Calculations with EAM in LAMMPS are used to find a share of Mo replaced by Ta for WMo (Ama2). At that setting, the density should equal 14.89 g/cm³ within 0.20 g/cm³. The choice of setting is limited. A run can be made at 0, 25, 50, 75 and 100 % only.

The search starts at 75 %, which gives 16.86 g/cm³. The value is too high, but one run gives no direction. A further run at 100 % is needed. It yields 17.64 g/cm³.

The last step went the wrong way. The next run is at 50 %, on the other side. It gives 16.03 g/cm³. Drawing a straight line through the last two points, we expect the target near 15 %. The run at 25 %, the nearest setting, gives 14.88 g/cm³. The target of 14.89 g/cm³ is thus met. The search required four runs.